Target: a minimum direct gap of 1.28 eV (tolerance 0.03 eV) for Si3Ge (R3m), adjusted through the biaxial strain in the (0001) plane. Method: PBEsol, VASP. The computed settings are restricted to -1.5, -0.75, 0, +0.75 and +1.5 %.

A first run was made at 0 %. It gives 1.08 eV. As the value is below the target and its dependence on the setting is not yet known, a further run was made at -0.75 %, yielding 1.18 eV.

Drawing a straight line through the last two points places the target at about -1.50 %. The run at -1.5 %, the nearest available setting, gives 1.28 eV. This is within the tolerance, and the search ends after three runs.